# Tuning the volume per atom of Al2PN (R3m) by biaxial strain in the (0001) plane

The biaxial strain in the (0001) plane is sought at which the volume per atom of Al2PN (R3m) comes to 14.9 Å³, within 0.1 Å³. The volume per atom is calculated with PBEsol in Quantum ESPRESSO 7.5. Runs can be made only at -3, -1.5, 0, +1.5 and +3 %.

First result, at +3 %, is 15.6 Å³. It is known that stretching a crystal usually gives it more volume. With the value too high, the search moves to 0 %, which gives 14.9 Å³. This is close enough to the target, and the search ends here after two runs.